### Setting the strain normal to the plane of ZrTiN2 (R-3m) by biaxial strain in the (0001) plane

I ran SevenNet-l3i5 in SevenNet to find the biaxial strain in the (0001) plane at which ZrTiN2 (R-3m) reaches a strain normal to the plane of 0.798 %. The tolerance was 0.200 %. The settings available to me are -1.6, -0.8, +0.8 and +1.6 %, and nothing in between.

At -1.6 %, the first result is 1.549 %. Right now the value is too high. Since a crystal that is stretched in a plane usually gets thinner across it, I moved to -0.8 %. The value there is 0.774 %.

This one is within the tolerance. The search is finished. An interpolation between the runs places exactly 0.798 % near -0.825 %.